We seek the biaxial strain in the (0001) plane for which the band gap of SiC (P6_3mc) equals 1.82 eV within 0.02 eV. The calculations are done with PBE using CP2K. All calculations start from structures that PBEsol had already relaxed. The set of possible settings was limited to -4.5, -3, -1.5 and 0 %.

Run one is at 0 %, with a result of 2.30 eV.

Since the first setting lies at one end of the range, a result that is too high leaves only one side open. The search moves to −3 %. This run gives 2.01 eV.

A linear estimate from the last two points puts the target near −5.0 %. We run at −4.5 %, the closest setting available. The result is 1.82 eV.

This is close enough to the target value of 1.82 eV. The search therefore ends.

Each run mentioned so far appears in the table below. Rows follow the order in which the runs were made.

```
strain (%)	band gap (eV)
0	2.30
-3	2.01
-4.5	1.82
```